We determine at what biaxial strain in the (001) plane the mean nearest-neighbour distance of Sc2Ni3Ru3C2 (P-4m2) comes to 2.122 Å within a tolerance of 0.001 Å. The calculations are carried out with PBE in the unnamed plane-wave code. Runs are available at -2, -1, 0, +1 and +2 % and at no other setting.

The search opens with a run at 0 %, which gives 2.137 Å.
As the current result is too high and stretching a crystal usually moves its atoms apart, the search continues on the side this indicates, with -2 %. That run gives 2.122 Å.
Since this falls inside the tolerance, the search ends, after two runs in total.